## Search among crystals of space group P-4m2 that contain platinum for a crystal with a given density of states near the Fermi level

The aim is to find, among 12 crystals of space group P-4m2 that contain platinum, a crystal whose density of states near the Fermi level is within 0.03 states/eV per atom of 0.82 states/eV per atom. Each candidate is calculated in turn with PBEsol in GPAW. From earlier calculations, the candidates have the following volumes per atom.

| candidate | volume per atom (Å³) |
|---|---|
| Mg2Co3Pt3C2 | 12.521 |
| Fe2Co3Pt3 | 12.643 |
| FeCo3Ni3Pt | 11.225 |
| HfPtS4 | 18.084 |
| NiPd2PtSi2 | 14.518 |
| Co3Ni3PtW | 11.535 |
| Co3Ni3CuPt | 11.212 |
| MnCo3Ni3Pt | 11.238 |
| MnCoPd3Pt3 | 14.212 |
| FeCo2Ni4Pt | 11.203 |
| Al2Ni2CuPt | 15.056 |
| Ti2MnAl2FePt2 | 13.507 |

The choice uses the trend found earlier for crystals of space group P-4m2 that contain platinum: a larger volume per atom mostly comes with a lower density of states near the Fermi level.

The first candidate, FeCo2Ni4Pt, gives 1.06 states/eV per atom. Too high. The next candidate has a larger volume per atom: Fe2Co3Pt3, at 12.643 Å³, gives 0.83 states/eV per atom. This is the crystal sought, and the search ends.